**Screening crystals that contain magnesium for a target formation energy**

Task: among 12 crystals that contain magnesium, find one with a formation energy of -0.54 eV/atom, within 0.09 eV/atom. Method: SevenNet-0. Program: SevenNet 0.13.0. One candidate per run. Known values of volume per atom from earlier calculations are given in the table for each candidate.

| candidate | structure | volume per atom (Å³) |
|---|---|---|
| Mg5ZnO6 | Cmmm | 9.7 |
| MgCo2Si | Heusler | 11.6 |
| MgHgBi | P4/nmm | 26.6 |
| MgZnNF | P-6m2 | 12.4 |
| Mg4TeSe3 | P3m1 | 28.7 |
| Mg3Si2Ge2SnN8 | P1 | 12.2 |
| Mg3AsP | Cmme | 23.1 |
| Mg3Se2S | P3m1 | 25.7 |
| MgZnHgTe3 | P3m1 | 33.5 |
| MgAl2O4 | R3m | 9.7 |
| Mg3HgSe2S2 | P3m1 | 26.1 |
| MgGe2O5 | Cmcm | 11.0 |

The choice uses a trend seen before in crystals that contain magnesium. Crystals of this kind with a larger volume per atom mostly have a higher formation energy.

Mg3Si2Ge2SnN8 is calculated first. The formation energy is -0.66 eV/atom. Too low. So the next candidate has a larger volume per atom. This is MgZnNF, at 12.4 Å³. Result: -1.23 eV/atom. This step went away from the target, although the rule of thumb said otherwise. So the volume per atom does not explain everything. MgZnNF is set aside, and the search continues. Since the result is too low, we go to a larger volume per atom: Mg3AsP, at 23.1 Å³, gives -0.52 eV/atom. The result is within the tolerance. This crystal is the answer. The search took three runs.